Which of 11 crystals that contain phosphorus has a longitudinal speed of sound of 4.27 km/s, within 0.10 km/s? We calculate longitudinal speed of sound for one candidate at a time, at the PBEsol level with VASP.

For each candidate, the mean nearest-neighbour distance from earlier calculations is shown below.

| candidate | structure | mean nearest-neighbour distance (Å) |
|---|---|---|
| Al4Sb3P | Amm2 | 2.5284 |
| InP | wurtzite | 2.5427 |
| GaRu2P | P2_1 | 2.3405 |
| Al2SbP | R3m | 2.4495 |
| SrSnP | P4/nmm | 2.6439 |
| Al5Sb2P3 | I-4m2 | 2.4507 |
| MoP | Pnma | 2.4485 |
| AlGa3P3N | R3m | 2.1340 |
| B2AsP | P-4m2 | 1.9953 |
| BaCd2P2 | P-3m1 | 2.7557 |
| AlIn4As2P3 | R3m | 2.5215 |

Among crystals that contain phosphorus, a larger mean nearest-neighbour distance has mostly gone with a lower longitudinal speed of sound in earlier results. The choice of candidates follows this trend.

The first candidate, Al2SbP, gives a longitudinal speed of sound of 5.68 km/s. A larger mean nearest-neighbour distance is needed, and BaCd2P2 (2.7557 Å) is calculated next, returning 4.29 km/s. Since this agrees with the target of 4.27 km/s, the search ends with this crystal.